Sought: the share of C replaced by N that gives C (diamond) a lattice parameter a of 3.5877 Å, within 0.0009 Å. All runs were made with non-SCC DFTB in DFTB+ 25.1. No settings other than 0, 1.85, 3.12 and 6.25 % were considered in the calculations.

The search is started at 0 %, where 3.5687 Å is obtained. A value that was too low was obtained in the first run, which used one of the two extreme settings. The remaining candidates all lay on one side, and 3.12 % was taken next. The result was 3.5790 Å. By a linear estimate from the last two runs, the target lies at about 5.8 %. The run is made at the nearest available setting, 6.25 %, and gives 3.5873 Å. The target 3.5877 Å is thereby reached within the tolerance, and no further runs were made.